This part of the data set looks for a crystal among 13 crystals that contain niobium whose formation energy is -0.6782 eV/atom, to within 0.0500 eV/atom. Candidates are calculated one after the other with PET-MAD-S 1.6 in UPET. Values of the mean nearest-neighbour distance for all candidates, taken from earlier calculations, appear in the following table.

\begin{tabular}{lrr}
\hline
candidate & structure & mean nearest-neighbour distance (Å) \\
\hline
NbMo3N4 & P-3m1 & 2.183 \\
NbAsP & Cm & 2.527 \\
HfNb2V2N5 & R3m & 2.137 \\
Nb7W & I4/mmm & 2.843 \\
ZrNb2C3 & P-3m1 & 2.264 \\
NbSn2 & Fddd & 2.885 \\
TiNbSi2 & Pmmm & 2.590 \\
NbV3C2N2 & Pmm2 & 2.100 \\
Nb2CN & P3m1 & 2.053 \\
NbAl2WN4 & P3m1 & 1.918 \\
TiNb & Pmmn & 2.727 \\
TiNbCN & Cm & 2.149 \\
Hf2Ta2NbC5 & Imm2 & 2.243 \\
\hline
\end{tabular}

Since earlier results for crystals that contain niobium show that those with a larger mean nearest-neighbour distance mostly also have a higher formation energy, the mean nearest-neighbour distance served as a guide in choosing the next candidate. The search begins with Nb7W, and the calculation gives -0.0064 eV/atom. Being above the target, this calls for a smaller mean nearest-neighbour distance. The next candidate is therefore ZrNb2C3, whose mean nearest-neighbour distance of 2.264 Å leads to -0.8325 eV/atom. Since the value lies below the target, the search moves to a larger mean nearest-neighbour distance and takes NbAsP (2.527 Å), which yields -0.6685 eV/atom. With this the search ended, since this crystal meets the target of -0.6782 eV/atom, after three runs in total.